Sought is a crystal among 14 crystals that contain phosphorus whose effective electron mass is 0.134 mₑ (within 0.020 mₑ). Candidates are calculated one after the other with LAK, using VASP 6.6.1.

The minimum direct gap of each candidate, known from earlier calculations, is listed in the table below.

| candidate | minimum direct gap (eV) |
|---|---|
| In3BAs2P2 (Pmm2) | 0.468 |
| GaInP2 (P-4m2) | 1.635 |
| TaRuP (half-Heusler) | 1.884 |
| Al3AsPN (Imm2) | 1.075 |
| GaAlP2 (P-4m2) | 2.448 |
| GaBPN (P3m1) | 1.026 |
| GaBP2 (P-4m2) | 1.346 |
| GaB2PN2 (P3m1) | 1.697 |
| AlB2PN2 (P3m1) | 1.971 |
| Ga2In3P5 (I-4m2) | 1.610 |
| CsZnP (P-6m2) | 1.169 |
| GaP (wurtzite) | 2.113 |
| GaP (zinc blende) | 2.586 |
| K5PS4Cl2 (Amm2) | 3.304 |

Among crystals that contain phosphorus, a larger minimum direct gap has mostly been found together with a larger effective electron mass in earlier results. The choice of the next candidate was guided by this.

The first candidate is GaP (zinc blende), for which 0.324 mₑ is obtained. Since the value is too high, a smaller minimum direct gap is looked for. GaInP2 (1.635 eV) is chosen and gives 0.122 mₑ. This crystal matches the target of 0.134 mₑ within the tolerance and is taken as the result of the search.